The question is at which thickness of a hydrogen-capped film with (10-10) faces the ionisation energy of SiC (wurtzite) reaches 5.570 eV, within 0.008 eV. Calculations with HSE06@PBE in GPAW answer it. The geometries come from an earlier relaxation with PBE, a separate method. We can run calculations at the following settings only: 5.4, 8, 10.7 and 13.4 Å.

At 13.4 Å, the first run gives 5.504 eV.

The first run was made at a setting at one end of the range, and its value was too low, so only settings on one side remain. The next run therefore uses 8 Å, which gives 5.569 eV.

This is within the tolerance of the target. The search stops here.